**Finding the share of Hf replaced by Sc at which HfB2 (P6/mmm) reaches a target shear modulus**

Target: a shear modulus of 200.8 GPa for HfB2 (P6/mmm), within 3.0 GPa. Setting to vary: share of Hf replaced by Sc. Each value is calculated with PBEsol in VASP 6.6.1. The available settings are 0, 25, 50, 75 and 100 %. No other values can be run.

At 0 %, the first run gives 257.9 GPa. The first run used the setting at one end of the range, and its value came out too high. Only settings on one side remain, so 50 % is next. It gives 234.2 GPa. Right direction, too short a step. Next run: 75 %. Result: 220.0 GPa. Not far enough yet. The next run goes on to 100 %. It gives 202.1 GPa. This meets the target of 200.8 GPa. The search took four runs.